Which pressure brings ZrTiPb2O6 (P4/mmm) to the wanted lattice parameter a?

We look for the pressure at which the lattice parameter a of ZrTiPb2O6 (P4/mmm) reaches 4.0569 Å, within 0.0040 Å, and answer this with SevenNet-l3i5 calculations in SevenNet 0.13.0. We restrict the search to 0, 3, 6, 9 and 12 GPa, since the setup allows runs at these settings only.

We begin with a run at 0 GPa, which gives 4.1165 Å. The result so far is too high. Since pressure usually shortens the lattice parameters, the search moves to 3 GPa, which gives 4.0910 Å. A straight line through the last two runs reaches the target at about 7.0 GPa. The nearest available setting is 6 GPa, and it gives 4.0675 Å. The last step goes the right way but not far enough, so we continue to 12 GPa. It gives 4.0254 Å. The target lies between the results at 6 GPa and 12 GPa, so we run 9 GPa next, which lies between them. It gives 4.0457 Å. The search ends without a match. Settings 6 GPa and 9 GPa are neighbours and enclose 4.0569 Å, yet both miss the tolerance. Of the two, 6 GPa gives the closer value, 4.0675 Å, and a linear estimate places the target near 7.5 GPa.